Goal: a density of 2.44 g/cm³ for SiO2 (P3_221), within 0.01 g/cm³, by choice of biaxial strain in the (0001) plane. The runs are done with PBE in VASP 6.6.1. The choice of settings is limited to -0.8, 0, +0.8 and +1.6 %.

Starting at 0 % gives 2.48 g/cm³. So far the result is too high. We know that stretching a crystal usually lowers its density. This points to +1.6 % as the next setting, which gives 2.41 g/cm³. From the last two runs, a linear estimate gives roughly +0.91 %. The nearest setting is +0.8 %, with a result of 2.44 g/cm³. The result lies within the tolerance, and the target of 2.44 g/cm³ is met after three runs.